Using GFN1-xTB in tblite, we determine at which strain along [110] under uniaxial stress the volume per atom of AlP (zinc blende) comes to 21.67 Å³, within 0.02 Å³. Calculations are available only at the following settings: -1.6, -0.8, 0, +0.8 and +1.6 %.

The search starts at 0 %, and the value there is 21.50 Å³. Because stretching a crystal usually gives it more volume, a result that is too low tells us which side to search on. The next run uses +0.8 % and gives 21.58 Å³. From the last two runs, a linear estimate places the target at roughly +1.70 %. The next run is at +1.6 %, the closest available setting, and yields 21.67 Å³. This is within the tolerance, so the search ends here.